The aim is to find the biaxial strain in the (0001) plane at which ZrTi2WC4 (R-3m) has an in-plane stress of 15.971 GPa, to within 2.000 GPa. Each run uses PBEsol in VASP. The accessible settings are limited to -3, -1.5, +1.5 and +3 %.

The search begins at -3 %, which gives -18.654 GPa. It is established that more stretching needs more tensile stress. With the value so far too low, the search continues at -1.5 %. The result is -8.956 GPa. A linear estimate from the last two results puts the target near +2.4 %. The closest setting available, +3 %, gives 15.513 GPa. The target was 15.971 GPa. This result is within the tolerance, so no further run is needed.